Search over biaxial strain in the (0001) plane for a target volume per atom in HfRe2 (P6_3/mmc)

At which biaxial strain in the (0001) plane does the volume per atom of HfRe2 (P6_3/mmc) come to 16.95 Å³, within 0.02 Å³? We answer this with calculations using r2SCAN in the unnamed code. We restrict the calculations to the settings -0.75, 0, +0.75 and +1.5 %, since the setup admits no others.

At 0 %, the first calculation yields 17.10 Å³. The current value is too high. Since stretching a crystal usually gives it more volume, the search moves to −0.75 %, which gives 16.96 Å³. That meets the tolerance, so no further run is needed.